**NaCl (rock salt): adjusting share of Na replaced by Cs to reach a prescribed lattice parameter a**

This search seeks the share of Na replaced by Cs for which NaCl (rock salt) has a lattice parameter a of 6.70 Å, with a tolerance of 0.06 Å. Each run is a PBEsol calculation performed in Quantum ESPRESSO. Calculations are available only at the following settings: 0, 25, 50, 75 and 100 %.

At 100 %, the initial calculation yields 6.89 Å.
The initial calculation was made at an extreme setting and produced a value above the target. This leaves only settings on one side, and the search proceeds to 50 %, for which the result is 6.49 Å.
A straight line through the last two results reaches the target at about 76 %. The nearest available setting, 75 %, gives 6.72 Å.
The result lies within the tolerance, so the search is concluded.